Searching crystals that contain selenium for a given elastic constant C11

Using PET-OMat-S in UPET, we go through 10 crystals that contain selenium one at a time, looking for an elastic constant C11 of 80.10 GPa within 4.00 GPa.

For reference, these are the volumes per atom of the candidates from earlier calculations.

```
candidate,volume per atom (Å³)
CdHgSnSe3 (P3m1),33.04
Mg2Zn3SeS4 (R3m),22.03
Ge4SeS3 (Pm-3m),20.86
Hg5TeSe4 (I-4m2),32.02
CaCdGeSe3 (P-6),27.55
Zr4Se3S (Pm-3m),19.85
MgTiSe3 (R-3),22.59
ZnCd2Te2Se (I-4m2),31.86
Pb6SeS5 (P-3m1),27.53
CdPb4Se5 (I4/mmm),28.92
```

Earlier results give a guide for crystals that contain selenium: when the volume per atom is larger, the elastic constant C11 is mostly lower.

The first candidate is Mg2Zn3SeS4, and its elastic constant C11 comes out as 93.60 GPa.

That is too high, so next we take a crystal with a larger volume per atom: MgTiSe3, whose volume per atom is 22.59 Å³. It gives 94.29 GPa.

The result for MgTiSe3 moved away from the target, against the rule of thumb, so the volume per atom is not all that counts. We carry on with the search. Since the result is above the target, we pick Pb6SeS5, with a larger volume per atom of 27.53 Å³. Result: 80.30 GPa.

That matches 80.10 GPa within the tolerance, so this crystal is our answer.